Adjusting shear strain between [001] and [100] to reach a target minimum direct gap for In2AsP (P-4m2)

Which shear strain between [001] and [100] gives In2AsP (P-4m2) a minimum direct gap of 0.429 eV, within 0.020 eV? Each run is an r2SCAN calculation in VASP. Calculations can be done at 0, +2.25, +4.5 and +6.75 % only.

First run at +4.5 %: 0.381 eV. This is too low, but one point gives no direction. Trying 0 %, which gives 0.526 eV. Drawing a straight line through the last two results gives about +3.0 %. +2.25 % is the nearest setting and yields 0.460 eV. The search ends without a match. +2.25 % and +4.5 % are neighbours among the available settings, and their results bracket 0.429 eV without either falling within the tolerance. Closest is +2.25 %, with 0.460 eV. Linear interpolation puts the target at about +3.1 %.

The runs described so far, in the order they were made:

| strain (%) | minimum direct gap (eV) |
|---|---|
| 4.5 | 0.381 |
| 0 | 0.526 |
| 2.25 | 0.460 |